## Choosing the strain along [100] under uniaxial stress for a target mean nearest-neighbour distance in Zr2Fe (I4/mcm)

This section looks for the strain along [100] under uniaxial stress that brings the mean nearest-neighbour distance of Zr2Fe (I4/mcm) to 2.6661 Å within 0.0010 Å. Each run is a PBEsol calculation in the unnamed plane-wave code. The available settings are 0, +0.5, +1 and +1.5 %. Nothing in between can be computed.

At 0 %, our first calculation gives 2.6734 Å. The first run, at the outermost setting, gave a value that is too high. With that, the search can only move in one direction. Next comes +1 %, with a result of 2.6599 Å. A linear estimate from the last two runs points to about +0.54 %. We take +0.5 %, the closest available setting, and get 2.6667 Å. We stop at +0.5 %, where the value of 2.6667 Å meets the target. In total we made three runs.